The search seeks, among 13 crystals of space group C2/m that contain molybdenum, one with a Young's modulus of 240 GPa to within 9 GPa, calculating each candidate in turn with PET-OMat-S in UPET 0.3.1. The formation energy of each candidate, known from earlier calculations, is listed below.

```
candidate  formation energy (eV/atom)
Ti5MoN6                       -1.5258
ZrHf2MoC4                     -0.7288
W5Mo2                         -0.0078
Ti5MoC6                       -0.7750
Ni2Mo3                         0.0002
WMoSi4                        -0.4091
Mo3Si4Ge2                     -0.3446
MgAlMo4                        0.0704
Ni4ReMo                       -0.0646
TiAl6Mo                       -0.3610
Zr2HfMoN4                     -1.4481
Ta2W2Mo3                      -0.0939
Ta2MoC3                       -0.3923
```

Candidates are selected according to a trend among crystals of space group C2/m that contain molybdenum: earlier results show that a higher formation energy mostly goes with a lower Young's modulus.

1. Calculation begins with Ta2W2Mo3, whose Young's modulus is 254 GPa.
2. The value is too high. Ni2Mo3 is calculated next, because its formation energy of 0.0002 eV/atom is higher. The result is 235 GPa.

This meets the target of 240 GPa within the tolerance, so the crystal is the one looked for.